Target: in-plane stress of ZrTaNb2N4 (P3m1) equal to -17.3 GPa ± 1.0 GPa, varying the biaxial strain in the (0001) plane. Method: SevenNet-l3i5, run in SevenNet. The set of permitted settings is restricted to -2.4, -1.2, +1.2 and +2.4 %.

The search begins at +1.2 %, where the value obtained is 6.1 GPa. It is known that more stretching needs more tensile stress. With the present value too high, the next run uses -1.2 % and gives -7.4 GPa. A straight line through the last two runs reaches the target at about -3.0 %. The nearest available setting is -2.4 %, which gives -16.6 GPa. With this result the target of -17.3 GPa is reached within the tolerance, and the search stops.